To find which of 11 crystals that contain zinc has a maximum zone-centre phonon frequency without LO shift of 231 cm⁻¹ within 20 cm⁻¹, candidates are calculated singly with MACE-MPA-0 in MACE.

The following values of volume per atom come from earlier calculations on the candidates.

| candidate | structure | volume per atom (Å³) |
|---|---|---|
| SrScTaZnO6 | F-43m | 12.7 |
| Zn3SiO5 | P4/nmm | 11.0 |
| Zn3Ni10Si3 | Amm2 | 11.4 |
| ZnAu2SiSe2S2 | C2 | 23.0 |
| ZnGaAuO4 | R3m | 12.3 |
| MgZnHg2Te4 | Pmm2 | 34.6 |
| Mg2ZnHg3O6 | C2/m | 14.1 |
| MgZn2HgTe4 | P-4m2 | 32.7 |
| ZnFe2Se4 | spinel | 19.1 |
| Zn2CrTe3 | Imm2 | 30.6 |
| Zn2CdGeO4 | Pm | 13.6 |

Earlier results for crystals that contain zinc show that those with a larger volume per atom mostly have a lower maximum zone-centre phonon frequency without LO shift. This trend guided the choice of candidates.

First, Zn2CdGeO4 is calculated: 550 cm⁻¹.

The result exceeds the target. ZnAu2SiSe2S2, whose volume per atom is larger at 23.0 Å³, follows and gives 398 cm⁻¹.

The last two results, joined by a straight line, point to a volume per atom of about 33.3 Å³. MgZn2HgTe4, at 32.7 Å³, is the closest left and gives 256 cm⁻¹.

Linear estimation places the target at a volume per atom near 34.4 Å³. Among the candidates left, MgZnHg2Te4 lies nearest, at 34.6 Å³, and its result is 243 cm⁻¹.

This is the crystal that was looked for, and the search ends.